This section determines the biaxial strain in the (0001) plane for which the density of WP (WC type) is 12.76 g/cm³ within 0.05 g/cm³. All runs use PBEsol in VASP. Runs are available at -3, -1.5, 0, +1.5 and +3 % and at no intermediate or further settings.

The first calculation is done at 0 % and gives 12.49 g/cm³. It is known that stretching a crystal usually lowers its density. With the current value too low, this points to −3 % as the next setting. The run gave 12.99 g/cm³.

A linear estimate based on the last two runs gives −1.6 %. This is rounded to the nearest available setting, −1.5 %, which gives 12.74 g/cm³. The result is within the tolerance, which ends the search. In total, three runs were needed.